This problem asks for the pressure that brings the lattice parameter a of Au2IO3 (R-3m) to 6.54 Å, within 0.03 Å. Each run is a PET-OMAD-S calculation in UPET. The settings for which runs can be made are limited to 0, 4, 8 and 12 GPa. Values between or beyond these cannot be calculated.

A first run is made at 0 GPa. It gives 6.73 Å.

It is known that pressure usually shortens the lattice parameters. As the value so far is too high, the next setting lies on the side this indicates, and the run at 8 GPa gives 6.36 Å.

Taking the last two runs and assuming a straight line, the target is expected near 4.1 GPa. The nearest possible setting is 4 GPa, and it gives 6.53 Å.

At 4 GPa, the value of 6.53 Å meets the target of 6.54 Å, and the search is complete after three runs.